To identify which of 10 crystals with the zinc-blende structure has a lattice parameter a of 5.728 Å within 0.080 Å, we calculate the candidates one at a time with PET-OMat-S in UPET. For every candidate, the mean atomic mass is already known and appears in the following table.

```
candidate  mean atomic mass (u)
AlN                       20.49
TiGe                      60.25
CuBr                      71.72
AlSb                      74.37
TlBi                     206.68
GaSe                      74.35
AlAs                      50.95
SnPb                     162.95
AlP                       28.98
TaC                       96.48
```

We rely on earlier results for crystals with the zinc-blende structure, in which a higher mean atomic mass mostly accompanies a larger lattice parameter a, to select among the candidates. We start with TlBi, whose lattice parameter a comes out at 7.013 Å. This is too high, so we turn to a crystal with a lower mean atomic mass: AlSb, with 74.37 u, gives 6.230 Å. The value exceeds the target, and we choose AlP, whose mean atomic mass is lower at 28.98 u. It gives 5.508 Å. The straight line through the last two results meets the target at a mean atomic mass of about 42.81 u, so AlAs, with 50.95 u, comes next. It gives 5.733 Å. This crystal meets the requirement, and no further candidates need checking.